At which strain along [001] under uniaxial stress does the density of FeCo2Pt (Cm) come to 12.320 g/cm³, within 0.009 g/cm³? PBE calculations in VASP were used to find out. The calculations could be set up at -1.5, -0.75, 0, +0.75 and +1.5 % and at no other settings.

The first run, at 0 %, gave 12.242 g/cm³. It was known that stretching a crystal usually lowers its density. As the current value was too low, the search moved to -1.5 %, which gave 12.325 g/cm³. This satisfied the target value, 12.320 g/cm³, within the tolerance. The search was stopped after two runs. Interpolated between the runs, exactly 12.320 g/cm³ would have been reached at about -1.410 %.